This search runs through 12 crystals that contain aluminium to find an effective electron mass of 0.050 mₑ, allowing 0.010 mₑ. Calculations with PBEsol in VASP 6.6.1 are done for one crystal at a time.

The table lists the band gap of each candidate, taken from earlier calculations.

```
candidate           band gap (eV)
Al7As6P (R3m)                1.28
AlGaIn2O6 (Pm)               1.27
Al2GaIn2As5 (C2)             0.67
YAlO3 (Imma)                 4.34
Al4GaIn2BN8 (Cm)             1.92
Al2HgS4 (spinel)             1.31
Al3PN2 (Cmc2_1)              2.41
Al2BiSe4 (P4/nnc)            2.24
InAlN2 (I-42d)               1.37
Al3CuP2Se2 (P-4m2)           0.88
Li2AlGaO4 (Pmn2_1)           3.75
AlGa3InN5 (P2/m)             0.62
```

Earlier results for crystals that contain aluminium show that those with a larger band gap mostly have a larger effective electron mass. This guides the choice.

Al4GaIn2BN8 is calculated first and gives an effective electron mass of 0.243 mₑ. Since the value is too high, the search moves to a smaller band gap. Al2GaIn2As5, with 0.67 eV, gives 0.046 mₑ. This is the crystal sought. The search ends after two runs.